We want to find the biaxial strain in the (0001) plane at which the minimum direct gap of Li8HfO6 (R-3) comes to 5.68 eV, to within 0.01 eV, and use PBEsol calculations in ABINIT 10.8.3 for this purpose. We cannot choose the setting freely, because runs are possible only at -0.8, 0, +0.8 and +1.6 %.

Our first run is at 0 %. It gives 5.64 eV.

Too low, then. To learn which way to go, a second run is made at -0.8 %, and it gives 5.68 eV. At -0.8 % the result is 5.68 eV, which meets the target of 5.68 eV after two runs.